The task is to find the strain along [0001] under uniaxial stress that gives GaN (wurtzite) a band gap of 1.727 eV within 0.004 eV. Each run is an LDA calculation in PySCF. Before these calculations, the structures had been relaxed with PBE. We can run the calculations at -2, -1, 0, +1 and +2 % and at no other setting.

Starting at +2 %, the result is 1.483 eV. The first result, taken at the outermost setting, was under the target. The search can only move one way from there, so 0 % followed, giving 1.659 eV. Drawing a straight line through the last two results gives roughly -0.8 %. The next run is at -1 %, the nearest available setting, and gives 1.717 eV. The last step helped but did not go far enough. At -2 %, further in the same direction, the result is 1.727 eV. This is close enough to 1.727 eV, and the search ends after four runs.